## Locating a target work function among films with (100) faces

One at a time, candidates from 12 films with (100) faces are calculated with PBEsol in VASP 6.6.1 until one shows a work function of 4.140 eV, within 0.040 eV. The table below lists the mean nearest-neighbour distance of each candidate, taken from calculations made earlier.

```
candidate	crystal structure	film	mean nearest-neighbour distance (Å)
NbMnO4(100)	I-4m2	7.8 Å	1.89
ZrGeSb(100)	P4/nmm	7.6 Å	2.76
Zr2HfTiSi4(100)	–	7 Å, Hf at the surface	2.51
YRh2Si2(100)	I4/mmm	4.0 Å	2.43
Ta2FeO6(100)	P4_2/mnm	4.8 Å	1.88
GdAl3Cu(100)	I4mm	6.2 Å	2.55
TaMoN2(100)	Imm2	7.2 Å	2.11
LaCu2Si2(100)	I4/mmm	6.2 Å	2.51
PdPtSiGe(100)	Pmn2_1	5.4 Å	2.40
TaCrO4(100)	Cmmm	9.7 Å	1.91
Ni3CuPd2(100)	–	13 Å, Cu at the surface	2.48
InNi2Sb(100)	Pmn2_1	5.8 Å	2.53
```

Among films with (100) faces, a larger mean nearest-neighbour distance has mostly gone together with a smaller work function in earlier results, and the choice of candidates follows this trend.

The first candidate is YRh2Si2(100), whose work function comes out as 4.370 eV. The value exceeds the target, so the search moves to a larger mean nearest-neighbour distance, taking GdAl3Cu(100) (2.55 Å). Its result is 4.135 eV. With 4.135 eV, GdAl3Cu(100) meets the target of 4.140 eV. The search took two runs.